Exercise: the pressure that gives TiSnO3 (Amm2) a chosen lattice parameter c

The lattice parameter c of TiSnO3 (Amm2) is to reach 5.783 Å, within 0.010 Å, by a suitable choice of pressure. Calculations with PBEsol in VASP find it. We may compute the crystal at 0, 2.5, 5 and 10 GPa and at no other setting.

Run 1, at 2.5 GPa, gives 5.700 Å. Because pressure usually shortens the lattice parameters, a result that is too low calls for 0 GPa next. It gives 5.781 Å. Close enough to 5.783 Å, within the tolerance. Done.